Searching among crystals of four elements for a given volume per atom

Which of 15 crystals of four elements has a volume per atom of 11.74 Å³, within 0.30 Å³? We calculate the volume per atom for one candidate at a time, using PBE+U in VASP. The mean atomic mass is already known for every candidate. It is listed below.

```
candidate,mean atomic mass (u)
CaNb2V2O11 (R-3m),31.49
BaFeAgF6 (P-31c),46.11
Mn3NiP4O16 (Pm),25.14
Ga2InCuO4 (P-6m2),47.73
Ba3Nb2NiO9 (P-3m1),53.37
EuFe4Co5Ge4 (I4/mcm),68.61
Cs4Mn3HgF12 (R-3m),56.25
Rb2CaCoF6 (P4/mmm),38.39
CrFe4NiO8 (Imm2),33.00
Sr2MnCoO5 (Ima2),41.01
Cs2MnSn3O9 (P6_3/mmc),54.73
V2MnCdO6 (Pc),36.52
MnCuAgO3 (Pnna),45.73
CrNi4GeO8 (F-43m),34.81
Sr3MgV2O9 (P-3m1),35.54
```

For crystals of four elements, earlier results suggest a pattern. Where the mean atomic mass is higher, the volume per atom is mostly larger as well. We let this guide the search.

1. Our first calculation is for EuFe4Co5Ge4. The volume per atom is 13.74 Å³.
2. We are above the target, so the next crystal should have a lower mean atomic mass. Cs4Mn3HgF12 fits, with 56.25 u, and gives 19.35 Å³.
3. The rule of thumb fails for Cs4Mn3HgF12. Its result lies further from the target, so the mean atomic mass does not tell the whole story. We go on. We are above the target, so the next crystal should have a lower mean atomic mass. Mn3NiP4O16 fits, with 25.14 u, and gives 11.76 Å³.

That is close enough to 11.74 Å³, and the search ends with this crystal.